The question is at which biaxial strain in the (0001) plane the volume per atom of HfTa2NbN4 (P-6m2) reaches 10.91 Å³, within 0.04 Å³. Calculations with PBEsol in VASP answer it. The available runs are limited to 0, +1.2, +2.4 and +3.6 %.

At 0 %, the first run gives 10.64 Å³. So far the value is too low. It is known that stretching a crystal usually gives it more volume. The search therefore moves to +2.4 %, which gives 11.01 Å³.

A linear estimate from the last two runs puts the target near +1.8 %. The closest available setting is +1.2 %, which gives 10.83 Å³. Between +1.2 % and +2.4 % there is no further setting. The target of 10.91 Å³ falls between their results, but neither lies within the tolerance. So the search stops here. The closer one is +1.2 %, giving 10.83 Å³. A linear estimate places the target at about +1.7 %.